Searching crystals that contain carbon for a target density

Which of 12 crystals that contain carbon has a density of 5.232 g/cm³, within 0.100 g/cm³? The density is calculated for one candidate at a time. The calculations use r2SCAN+SOC in the unnamed code.

For each candidate, the mean atomic mass is known in advance. It is shown below.

| candidate | mean atomic mass (u) |
|---|---|
| TiTaAlC (P6_3mc) | 67 |
| MoSiC2 (P3m1) | 37 |
| TaMo2SiC4 (P3m1) | 56 |
| TaWCN (Pmm2) | 98 |
| Ti2Nb4C3 (P-3m1) | 56 |
| ZrC2 (P6/mmm) | 38 |
| Ge2BC2 (I4/mmm) | 36 |
| NbAlC (P4/nmm) | 44 |
| GeC (wurtzite) | 42 |
| Mo2C (CdI2 type) | 68 |
| Nb2Mo2CN3 (P3m1) | 54 |
| GaMo2C (R3m) | 68 |

Among crystals that contain carbon, a higher mean atomic mass mostly goes with a higher density. Earlier results show this. We use it to pick the next candidate.

Start with NbAlC. The calculation gives 5.591 g/cm³.

This lies above the target. A lower mean atomic mass should help. GeC is taken next, with a mean atomic mass of 42 u. The result is 5.904 g/cm³.

The result for GeC moved away from the target. This goes against the rule of thumb. So the mean atomic mass is not all that counts. The search goes on. To bring the value down, a crystal with a lower mean atomic mass is needed. ZrC2, with a mean atomic mass of 38 u, gives 6.490 g/cm³.

ZrC2 shows the limits of the guide. Its result is further from the target. The mean atomic mass does not explain everything. The search goes on. To bring the value down, a candidate with a lower mean atomic mass is needed. Ge2BC2, whose mean atomic mass is 36 u, gives 4.879 g/cm³.

The value is too low. The next crystal, MoSiC2, has a higher mean atomic mass: 37 u. It gives 5.290 g/cm³.

The value lies within the tolerance. The crystal we wanted has been found.